### The defect formation energy across molybdenum vacancies in crystals that contain silicon and the search for a match

We searched 11 molybdenum vacancies in crystals that contain silicon for a defect formation energy of 3.62 eV (within 0.05 eV). The defect formation energy of each candidate was computed in turn with PBEsol in VASP 6.6.1.

Each candidate's outward shift of the neighbours is already available from earlier calculations, and we list these values here.

```
candidate    crystal structure                                                defect  mean outward shift of neighbours (Å)
Pt2MoSi3                Pmc2_1                          Mo vacancy, cell of 23 atoms                                -0.082
MoSi2C3                   P3m1            Mo vacancy (site 1 of 2), cell of 47 atoms                                 0.127
TiNbMoSi6                   P2                          Mo vacancy, cell of 35 atoms                                -0.051
WMoSi2Ge2                 C2/m                          Mo vacancy, cell of 35 atoms                                -0.043
W2Mo2Si5Ge3                 Pm  Mo vacancy (next to 5 Ge and 5 Si), cell of 23 atoms                                -0.054
WMoSi4                    Cmmm                          Mo vacancy, cell of 35 atoms                                -0.042
W2MoSi6                   C222                          Mo vacancy, cell of 35 atoms                                -0.074
WMo2Si6                   C222                          Mo vacancy, cell of 35 atoms                                -0.072
RuMo3Si8                  Cmmm            Mo vacancy (site 1 of 2), cell of 23 atoms                                -0.119
MoSiGe                    I4mm                          Mo vacancy, cell of 26 atoms                                -0.019
W3Mo2Si10                 C2/m                          Mo vacancy, cell of 29 atoms                                -0.057
```

For molybdenum vacancies in crystals that contain silicon, earlier results indicate that the defect formation energy is mostly higher where the outward shift of the neighbours is larger. We rely on this when choosing candidates. The search starts with the Mo vacancy in W3Mo2Si10, which gives 3.75 eV. The result exceeds the target, which points to a smaller outward shift of the neighbours. We therefore take the Mo vacancy in W2MoSi6 (-0.074 Å) and obtain 2.83 eV. The value lies below the target, so we move to the Mo vacancy in WMo2Si6, whose larger outward shift of the neighbours of -0.072 Å should help. It gives 3.06 eV. None of the candidates left untried has an outward shift of the neighbours between -0.072 Å and -0.057 Å, which is where the results and the search rule place the crystal we want. We therefore close the search without a match. Of all the crystals computed, the Mo vacancy in W3Mo2Si10 came nearest, at 3.75 eV.